At which biaxial strain in the (0001) plane does the mean nearest-neighbour distance of Pt3Se5S (P3m1) reach 2.514 Å, within 0.001 Å? This is answered here by calculations with rev-vdW-DF2 in VASP 6.6.1. For reference, the available settings are 0, +1, +2 and +3 %, and no others.

At +2 %, the first calculation yields 2.531 Å. The current value is too high. From physics, stretching a crystal usually moves its atoms apart, so the search steps to 0 %. This gives 2.514 Å. That is close enough to the target of 2.514 Å, and the search stops here.